This search covers 9 crystals of space group C222_1 and looks for a Debye temperature of 318 K within 8 K, using PET-MAD-S 1.6 as implemented in UPET for one candidate after another.

For each candidate, the volume per atom is known from earlier calculations and is given in the following table.

| candidate | volume per atom (Å³) |
|---|---|
| Si2Ge3Sn | 23.572 |
| AlGa2Sb2As | 26.836 |
| Si4GeSn | 22.779 |
| BaSrSi4 | 24.304 |
| BaCaSi4 | 23.309 |
| In3SbP2 | 28.470 |
| Al3AsP2 | 21.288 |
| AlGa2AsN2 | 14.301 |
| AlGaInSb2P | 27.744 |

For crystals of space group C222_1, earlier results show a Debye temperature that is mostly lower where the volume per atom is larger. We let this guide which candidate to try.

1. For In3SbP2, the first candidate, the Debye temperature is 249 K.
2. Since we fell short, we look for a smaller volume per atom. BaSrSi4, at 24.304 Å³, gives 323 K.

This is close enough to the target of 318 K, and the search ends with this crystal after two runs.